The task is to find which of 13 crystals that contain boron has a density of 4.7 g/cm³, to within 0.4 g/cm³. The density is calculated for one candidate at a time with PET-MAD-S 1.6 in UPET 0.3.1. Known values of mean atomic mass for the candidates are as follows.

```
candidate   structure  mean atomic mass (u)
AlWB             Cmcm                  73.9
OsB2             Pmmn                  70.6
MgB2           P6/mmm                  15.3
In2BAs2N         P3m1                  67.4
Cd3Pb3B2C2      P-6m2                 100.4
GaBP2            P3m1                  35.6
Sc3BN4         I4/mmm                  25.2
ScAl2BAs4        P3m1                  51.2
B4PN3              Cm                  14.5
InB5N6           P31m                  21.1
AlGa2BAs4        P3m1                  59.6
TaB2           P6/mmm                  67.5
Ga2BSb2As       I-4m2                  78.1
```

Earlier results for crystals that contain boron show that those with a higher mean atomic mass mostly have a higher density. This guides the choice of candidates.

We began with AlWB, which gives 10.7 g/cm³. Since the value is too high, the search moves to a lower mean atomic mass and takes Sc3BN4 (25.2 u), which yields 4.0 g/cm³. From the last two results, a linear estimate puts the target at a mean atomic mass of roughly 30.3 u. Among those left, GaBP2 is nearest with 35.6 u. It yielded 3.8 g/cm³. The result for GaBP2 does not follow the trend with mean atomic mass, so the mean atomic mass is clearly not all that counts. Next comes ScAl2BAs4, chosen for its higher mean atomic mass of 51.2 u because the last result was too low, and it yields 3.9 g/cm³. The value falls short of the target. We therefore moved to AlGa2BAs4, whose mean atomic mass is higher at 59.6 u, and obtained 4.8 g/cm³. That matches the target of 4.7 g/cm³, so this is the crystal being looked for.